## Solution: a crystal among crystals of space group P-4m2 that contain sulfur with a set minimum optical phonon frequency

We search 14 crystals of space group P-4m2 that contain sulfur for a minimum optical phonon frequency of 71 cm⁻¹, allowing 4 cm⁻¹. The candidates are calculated one after another with PET-OMat-S, using UPET.

We begin from earlier calculations, which give the following bulk modulus for the candidates.

```
candidate	bulk modulus (GPa)
Cd2TeS	43
CdCuS2	65
CuInS2	65
MgCuS2	65
ZnCuS2	75
Zn4TeSeS2	57
BeCuS2	84
CdHgS2	51
Al3CuAs2S2	72
Zn2TeS	52
WSnS4	55
MgHgS2	52
Zr2SiGeS2	120
Mg4TeSeS2	45
```

In crystals of space group P-4m2 that contain sulfur, as earlier results show, the minimum optical phonon frequency is mostly higher where the bulk modulus is higher. This points to which candidate to take.

The first candidate is Zn4TeSeS2, with a minimum optical phonon frequency of 35 cm⁻¹. Since the value is too low, we choose ZnCuS2, whose bulk modulus is higher, at 75 GPa. Its result is 90 cm⁻¹. A straight line through the last two results puts the target at a bulk modulus of about 69 GPa. Among the remaining candidates, Al3CuAs2S2 comes nearest, with 72 GPa, and gives 73 cm⁻¹. Its value matches the target of 71 cm⁻¹ within the tolerance, and the search stops after three runs.